Question: which strain along [11-20] under uniaxial stress brings the mean nearest-neighbour distance of Ba2LaFe3O9 (P-3m1) to 2.0524 Å, within 0.0009 Å? We use LDA calculations in VASP 6.6.1 to find out. The available settings are -2, -1, 0, +1 and +2 %. No other values can be used.

At 0 %, the first run gives 2.0670 Å. The value so far is too high. Since stretching a crystal usually moves its atoms apart, we move to -1 %. It gives 2.0595 Å. We draw a straight line through the last two results. It meets the target at about -1.9 %. We run at -2 %, the closest setting we have, and get 2.0523 Å. This lies within the tolerance. The search took three runs.